Question: at which biaxial strain in the (0001) plane does Al8AsP7 (R3m) reach a mean nearest-neighbour distance of 2.3825 Å, to within 0.0010 Å? The answer comes from PBE calculations run in VASP 6.6.1. The available runs cover -1.5, -0.75, 0, +0.75 and +1.5 %, and nothing in between or beyond.

The first run, at -1.5 %, gives 2.3720 Å. So far the result is too low. We know that stretching a crystal usually moves its atoms apart, so the search moves to -0.75 %. That run gives 2.3825 Å. This is close enough to the target of 2.3825 Å, and the search ends after two runs.